The question was which of these 13 crystals of space group P-43m reaches an entropy at 298 K of 26.1 J/(K·mol of atoms), give or take 0.8 J/(K·mol of atoms). I worked through them one by one with PET-OMAD-S in UPET 0.3.1. I already had the volume per atom of every candidate from previous calculations, listed below.

```
candidate    volume per atom (Å³)
Li4Zn4AsP3                  15.62
Cu3PSe4                     20.02
Na5Li3Te4                   28.54
Ga4SbP3                     22.01
GaB3P4                      13.48
Zn4Te3S                     25.64
Ga4PN3                      13.34
AlIn3P4                     24.05
In4As3P                     27.52
Mg4Cu4SnSb3                 19.39
Hf3TiNi4Sn4                 18.02
Zn3BeS4                     17.85
AlIn3Sb4                    33.08
```

I chose with one rule in mind: for crystals of space group P-43m, earlier results show the volume per atom and the entropy at 298 K mostly rise together, so a larger volume per atom points to a higher entropy at 298 K.

I began with AlIn3Sb4 and found an entropy at 298 K of 41.4 J/(K·mol of atoms). That was too high. I tried Ga4SbP3 next, with a volume per atom of 22.01 Å³, which is smaller, and found 29.9 J/(K·mol of atoms). A straight line through the last two results puts the target at a volume per atom of about 18.35 Å³. Of the crystals left, Hf3TiNi4Sn4 comes nearest (18.02 Å³), and it gave 32.8 J/(K·mol of atoms). The result for Hf3TiNi4Sn4 moved away from the target, against the rule of thumb, so the volume per atom clearly isn't all that counts. I carried on with the search. A value above the target calls for a smaller volume per atom. The choice is GaB3P4, whose volume per atom is 13.48 Å³, and its result is 14.6 J/(K·mol of atoms). A linear estimate from the two latest results gives a volume per atom near 16.35 Å³. I picked Li4Zn4AsP3, whose volume per atom of 15.62 Å³ is closest, and found 26.0 J/(K·mol of atoms). That makes this the crystal I was after, matching 26.1 J/(K·mol of atoms) closely enough.